Here we look for a biaxial strain in the (001) plane that brings the Fermi velocity of CrMoN2 (Pmm2) to 3.226 ×10⁵ m/s. The tolerance is 0.009 ×10⁵ m/s. The runs use PBE in CP2K. The calculations can be done at -1, 0, +1 and +2 %. No other settings are available.

The first run, at 0 %, gives 3.345 ×10⁵ m/s. The result is too high. To see which way to go, we need a second run. At +2 % we get 3.231 ×10⁵ m/s. That falls within the tolerance. We are done after two runs.